### The band gap of CaMg3H8 (Immm) as a function of pressure: locating the target

The question for CaMg3H8 (Immm) is at which pressure its band gap reaches 2.68 eV, within 0.01 eV. We are answering it with PBE+D3(BJ) calculations in SIESTA. For now, the set of settings we can run is limited to 0, 1.5, 3, 4.5 and 6 GPa.

First up is the run at 4.5 GPa, which gives 2.53 eV. Too low so far. To see which way the value moves, we ran a second point at 6 GPa and got 2.46 eV. A linear estimate from the last two runs points to about 1.3 GPa. The nearest available setting is 1.5 GPa, and it gives 2.67 eV. This is close enough to the target of 2.68 eV, and we stop after three runs.